**The mean nearest-neighbour distance of In2CuGeO6 (P-6m2) and the biaxial strain in the (11-20) plane needed to reach a given value**

Our aim is to find the biaxial strain in the (11-20) plane at which In2CuGeO6 (P-6m2) has a mean nearest-neighbour distance of 1.8901 Å, within 0.0030 Å. To this end we carry out a series of LDA calculations in VASP 6.6.1. In answering this, we are restricted to the settings at which a run can be made, namely -3, -1.5, 0, +1.5 and +3 %.

The first run, at 0 %, gives 1.9318 Å. We know that stretching a crystal usually moves its atoms apart. With the current value too high, this points us toward -1.5 %, and the run there gives 1.9033 Å. That step moved the right way yet fell short, so the next run is at -3 %, further along, and it yields 1.8918 Å. Since this is within the tolerance of the target, the search ends at this point.